Search over biaxial strain in the (0001) plane for a target in-plane stress of TaSnSe4 (P-3m1)

The aim was to find the biaxial strain in the (0001) plane at which the in-plane stress of TaSnSe4 (P-3m1) reached 2.1 GPa, within 0.4 GPa. Each run was a PBE+D3(BJ) calculation in VASP 6.6.1. Only -3, -1.5, +1.5 and +3 % were available as settings for the runs.

A first run was made at −3 %, giving −4.9 GPa. The value so far was too low. Since more stretching needs more tensile stress, the next run used −1.5 %, which gave −2.2 GPa. A linear estimate from the last two runs put the target at about +0.9 %, so the next run was at +1.5 %, the closest setting available. It gave 2.1 GPa. This met the target within the tolerance. In all, three runs were made.